At what biaxial strain in the (010) plane is the minimum direct gap of MgGeO3 (Cmcm) equal to 2.65 eV, within 0.04 eV? We settle this with rMS-RPBEl calculations in VASP. Only the settings -2, -1, 0, +1 and +2 % can actually be computed here.

The first run, at +1 %, gives 2.80 eV.

The value is too high, and one run alone does not show the direction, so we add a run at +2 %. Result: 2.62 eV.

This lands close enough to 2.65 eV, and we stop.